The goal: among 12 crystals of space group C2, find a formation energy of -1.698 eV/atom. Within 0.100 eV/atom is fine. The formation energy comes from MACE-MPA-0, run in MACE 0.3.16, candidate by candidate.

Here is what earlier calculations give for the mean nearest-neighbour distance of each candidate.

| candidate | mean nearest-neighbour distance (Å) |
|---|---|
| HfTi | 2.958 |
| Al8Ga2Sb5AsP4 | 2.485 |
| Ge3Sn3N8 | 1.906 |
| Li4C2SO5 | 1.556 |
| CdCu2GeSe2S2 | 2.365 |
| CoNi3B2 | 2.117 |
| Si4GeSnO12 | 1.657 |
| RbK3Pd6Te8 | 2.911 |
| NaLiTaNbO6 | 2.019 |
| GaWP | 2.483 |
| MgZnAs2O7 | 1.780 |
| Si2SnO6 | 1.668 |

Earlier results for crystals of space group C2 show a pattern. Those with a larger mean nearest-neighbour distance mostly have a higher formation energy. We use that to pick the next candidate.

The first run is CoNi3B2, and it gives -0.271 eV/atom. Above target. Next is Li4C2SO5, whose mean nearest-neighbour distance is smaller, at 1.556 Å. We get -1.770 eV/atom. That is close enough to -1.698 eV/atom. We are done after two runs.